### The number of layers at which GaS (P6_3/mmc) reaches a given electron affinity

To find the number of layers at which GaS (P6_3/mmc) has an electron affinity of 3.864 eV (within 0.010 eV), calculations were run with r2SCAN+D3(BJ) using GPAW 26.7.0. The calculations use structures that had first been relaxed with PBE+D3(BJ). The settings covered by the runs are 1, 2, 3 and 4 layers. No other settings can be checked with this data.

The search starts at 4 layers, where the result is 3.968 eV.
The first run used a setting at one end of the available range, and its value came out too high. Only settings on one side of it remain, so the next run uses 2 layers. It gives 3.870 eV.
The result is within the tolerance, so the search stops here.